A crystal with the wanted longitudinal speed of sound among crystals of four elements

The target was a longitudinal speed of sound of 3.63 km/s, within 0.10 km/s. The candidates were 10 crystals of four elements. I calculated one at a time, with SevenNet-0 in SevenNet 0.13.0. The table lists the mean nearest-neighbour distance of every candidate. These values come from earlier calculations.

| candidate | structure | mean nearest-neighbour distance (Å) |
|---|---|---|
| Zn2SiSnO6 | R3 | 1.89 |
| Sr2ZrRuO6 | C2/m | 2.13 |
| Sc2GaInO6 | P1 | 2.00 |
| SrMnNiAs2 | I-4m2 | 2.57 |
| HfNbMoC | P-6m2 | 2.38 |
| Ba3Zr2NbO9 | P4/mmm | 2.27 |
| LiNi3Cu3Sn | Amm2 | 2.53 |
| Sr2TiNbO6 | Fm-3m | 2.16 |
| Al3InSn2O8 | Cm | 1.92 |
| SrEuNF | R3m | 2.56 |

Earlier results for crystals of four elements show that those with a larger mean nearest-neighbour distance mostly have a lower longitudinal speed of sound. I used that to pick the next candidate.

First up was Zn2SiSnO6. The result was 7.27 km/s. That is too high, so I picked a crystal with a larger mean nearest-neighbour distance: SrMnNiAs2, at 2.57 Å. It gave 3.69 km/s. That matches 3.63 km/s within the tolerance. This is the one. It took two runs.